The aim is to find the biaxial strain in the (0001) plane at which Si4SnC5 (P3m1) has a density of 4.35 g/cm³, within 0.01 g/cm³. Method: PET-OMat-S in UPET 0.3.1. Calculations can be done at -3.6, -2.4, -1.2 and 0 % and at no other setting.

The search starts at 0 %, with a result of 4.17 g/cm³.

The current value is too low. It is known that stretching a crystal usually lowers its density. This points to -2.4 %, and the run there gives 4.35 g/cm³. That result is close enough to 4.35 g/cm³. The search stops after two runs.